This report tracks a search: we vary the strain along [001] under uniaxial stress for TaNb4N5 (Cm) until its mean nearest-neighbour distance reaches 2.208 Å within 0.003 Å, calculating with r2SCAN in VASP. We restrict the search to -3, -2, -1 and 0 %, since the setup allows runs at these settings only.

The first run, at 0 %, gives 2.225 Å. The last run leaves the value too high. It is known that stretching a crystal usually moves its atoms apart. Accordingly, the next run takes -1 %, giving 2.208 Å. That meets the tolerance, and the search for 2.208 Å ends here.